The aim is to find the pressure at which the band gap of CaMnO3 (cubic perovskite) reaches 0.64 eV, within 0.01 eV. This is determined by calculations with LDA+U in VASP 6.6.1. The calculations used structures previously relaxed with r2SCAN. Calculations are available only at the following settings: 0, 2.5, 5 and 7.5 GPa.

Run 1 is made at 7.5 GPa and gives 0.74 eV. The first run used the extreme setting at one end of the available range, and its value was already too high. Only settings on one side of it could therefore bring the value down, and the next run used 5 GPa, which gave 0.69 eV. The linear estimate from the last two runs is about 2.5 GPa. The run is made at 2.5 GPa, the nearest available setting, and gives 0.64 eV. This meets the target within the tolerance. In total, three runs were needed.